Calculations with SevenNet-l3i5+D3(BJ) in SevenNet, made for one candidate at a time, are to find which of 9 crystals that contain hafnium has a shear modulus of 71 GPa, within 1 GPa. The table below lists the formation energy of each candidate, taken from calculations made earlier.

```
candidate           formation energy (eV/atom)
Hf2SiSnO8 (Pc)                           −2.81
HfZn2SiO6 (R3)                           −2.41
SrCaHf2O6 (Imm2)                         −3.48
HfZn2GeO6 (R3)                           −2.13
ZrHfCl8 (P2)                             −1.93
HfZn2SnO6 (R3)                           −2.15
Ba3Hf2SnO9 (P-3m1)                       −3.11
ZrHfGe2O8 (I-4)                          −2.64
ZrHfGe2O8 (I-4m2)                        −2.61
```

Previous results for crystals that contain hafnium show formation energy and shear modulus mostly moving in opposite directions, those with a higher formation energy having a lower shear modulus. This guides the selection. The calculation for the first candidate, ZrHfGe2O8 (I-4m2), yields 85 GPa. Too high a result calls for a higher formation energy. The choice falls on HfZn2SiO6, whose formation energy is −2.41 eV/atom, and it gives 98 GPa. With HfZn2SiO6, the value moved away from the target instead of toward it. Evidently the formation energy is not the only factor, and the search goes on. Since the value is too high, ZrHfCl8 is chosen next for its higher formation energy of −1.93 eV/atom. It yields 7 GPa. A straight line through the last two results puts the target at a formation energy of about −2.27 eV/atom. Among the crystals left, HfZn2SnO6 comes nearest, with −2.15 eV/atom, and it gives 71 GPa. The value matches 71 GPa within the tolerance, so this is the crystal sought.